**Search over the share of Y replaced by Sc for a target band gap in Y3AlGaIn3N8 (Cm)**

Objective: the share of Y replaced by Sc at which Y3AlGaIn3N8 (Cm) has a band gap of 1.28 eV, to within 0.01 eV. Method: LDA as implemented in Quantum ESPRESSO. Calculations are available only at the following settings: 0, 33.3, 66.7 and 100 %.

An initial run at 0 % gives 1.17 eV. An extreme setting was tried first. Its result was too low, which leaves only the settings on one side of it. Of these, 66.7 % is run next and gives 1.24 eV. The change was in the right direction but insufficient. Continuing to 100 % gives 1.28 eV. With this result inside the tolerance, the search concludes after three runs.